Among 14 crystals of space group Immm, one with a volume per atom of 17.3 Å³, within 0.5 Å³, is wanted. The calculations are done with PBE+U in VASP, candidate by candidate.

For every candidate, the mean atomic mass is already known. It is given in the following table.

\begin{tabular}{lr}
\hline
candidate & mean atomic mass (u) \\
\hline
SmEu2Mg4Al7 & 52.9 \\
Eu3Fe4Ge4 & 88.2 \\
Sr3Mn2O5 & 45.3 \\
Gd3Ga5Pt2Ge4 & 107.2 \\
Eu2TmZn4Ge4 & 93.2 \\
V4Cu3AgO12 & 34.7 \\
NdEu2Cd11 & 120.3 \\
YMn3Fe4O12 & 33.5 \\
Ba2Fe2CuO5 & 53.0 \\
Cr2In6SnO8 & 61.2 \\
Ba3Mn2O5 & 60.2 \\
Gd3Ga8Cu3 & 87.2 \\
Ca2Ni3O5 & 33.6 \\
Ca3Mn2O5 & 31.0 \\
\hline
\end{tabular}

Among crystals of space group Immm, earlier results suggest that the volume per atom is mostly larger when the mean atomic mass is higher. The search makes use of this trend.

We begin with V4Cu3AgO12. Its volume per atom comes out as 10.1 Å³. The value lies below the target. We therefore choose a crystal with a higher mean atomic mass, namely Eu3Fe4Ge4 (88.2 u), which gives 19.4 Å³. Too high. The next choice is Gd3Ga8Cu3, with a lower mean atomic mass of 87.2 u, and it yields 18.2 Å³. Since the result is above the target, we look for a lower mean atomic mass. Cr2In6SnO8, at 61.2 u, gives 17.5 Å³. This crystal is the one we were looking for, so the search ends after four runs.